For NbW3Se8 (Pm), we ask which share of Se replaced by S gives a lattice parameter c of 12.3547 Å, with a tolerance of 0.0200 Å, and answer it with rev-vdW-DF2 runs in CP2K. Runs can be performed at 0, 12.5, 62.5, 75 and 100 %, but not at any intermediate setting.

We start at 12.5 %, which gives 12.8800 Å. The value is above the target. A second run at 62.5 % is needed to find the direction, and gives 12.3623 Å. That result meets the target of 12.3547 Å within the tolerance, and we stop after two runs.